We search for the strain along [1-100] under uniaxial stress that brings the volume per atom of MoC (WC type) to 10.21 Å³ within 0.01 Å³, using r2SCAN in the unnamed code. The available runs cover -2, -1, 0, +1 and +2 % and no settings in between.

The search begins at 0 %, which gives 10.34 Å³. The current result is too high, and stretching a crystal usually gives it more volume. The search therefore tries −2 % next and obtains 10.22 Å³. That result meets the tolerance, and the search ends after two runs.